Take Cu3Ru2 (R-3m). Which biaxial strain in the (0001) plane gives it a volume per atom of 12.289 Å³, to within 0.010 Å³? We'll find out by running PBEsol in VASP. The choices are -1.5, -1, -0.5 and 0 %. Those are the only settings we can run.

The first run is at 0 %, and it gives 12.455 Å³. So far the value is too high. We know that stretching a crystal usually gives it more volume. So the next setting is -0.5 %. It gives 12.375 Å³.

A linear estimate from the last two runs says about -1.04 %. Closest available is -1 %. It gives 12.294 Å³. That is within the tolerance. We stop here.